## Matching a target minimum direct gap within films that contain selenium

We calculate the minimum direct gap of 13 films that contain selenium one by one with PBE in Quantum ESPRESSO 7.5 until one reaches 0.417 eV within 0.090 eV.

For each candidate, the mean nearest-neighbour distance is already known from earlier calculations:

```
candidate         crystal structure                     film  mean nearest-neighbour distance (Å)
Pb3SeS2(100)                   C2/m                   19.3 Å                               2.8688
HgSe(110)               zinc blende                    8.9 Å                               2.6273
Zn4TeSe2S(11-20)               P3m1                   10.2 Å                               2.4206
Si5Se2S8(110)                     –  10 Å, Se at the surface                               2.1326
Hg5Te3Se2(100)                   C2                   15.4 Å                               2.6698
Sn5Se3S2(11-20)                R-3m                    8.4 Å                               2.7295
NaBiSeS(100)                 Pmn2_1                    4.2 Å                               2.7380
CaSe(110)                 rock salt                    8.4 Å                               2.8582
MgZnSeS(11-20)                 P3m1                    4.1 Å                               2.3352
Na2Se(110)             antifluorite                    4.8 Å                               2.8607
Zn5TeSe4(100)                 I-4m2                    8.3 Å                               2.4541
Si4SeO7(110)                      –  12 Å, Se at the surface                               1.6624
PtTeSe(11-20)                 P-3m1                    3.9 Å                               2.4952
```

For films that contain selenium, earlier results show that the minimum direct gap mostly falls as the mean nearest-neighbour distance rises, with a larger mean nearest-neighbour distance giving a smaller minimum direct gap. This steers the search.

We start with Sn5Se3S2(11-20), which gives 0.977 eV.

Too high. We therefore turn to Pb3SeS2(100), whose mean nearest-neighbour distance is larger at 2.8688 Å, and obtain 0.495 eV.

With this result the crystal matches 0.417 eV, and the search stops after two runs.